At what share of Pt replaced by Ir does Pt (fcc) reach a mean nearest-neighbour distance of 2.7661 Å, to within 0.0030 Å? Calculations with PET-OMAD-S in UPET 0.3.1 answer this. The set of possible runs is fixed: 0, 25, 50, 75 and 100 %.

A first calculation at 75 % yields 2.7214 Å. Too low, then, and with one run there is no telling which direction helps. A run at 100 % follows and yields 2.7075 Å. The last step went the wrong way, so the next run is at 50 %, on the other side. It gives 2.7363 Å. The result moved towards the target without reaching it, so 0 %, further along, is next. It yields 2.7681 Å. The result lies within the tolerance, which ends the search after four runs. An interpolation between the runs puts exactly 2.7661 Å at roughly 3.1 %.